What we set out to find was the share of Si replaced by Pb that brought the maximum zone-centre vibration frequency of Si3Ge4Sn (Amm2) to 206.0 cm⁻¹ within 9.0 cm⁻¹, using r2SCAN calculations in the unnamed code. Only the settings 0, 33.3, 66.7 and 100 % are admissible for the calculations.

At 66.7 %, the starting point, the calculation gave 337.9 cm⁻¹.

Since the result was too high and one run said nothing about the direction, the next run went at 0 %. It came out at 399.7 cm⁻¹.

That step went the wrong way, so we crossed to the other side and ran at 100 %. It gave 211.5 cm⁻¹.

This result was close enough to the target of 206.0 cm⁻¹, and the search ended after three runs.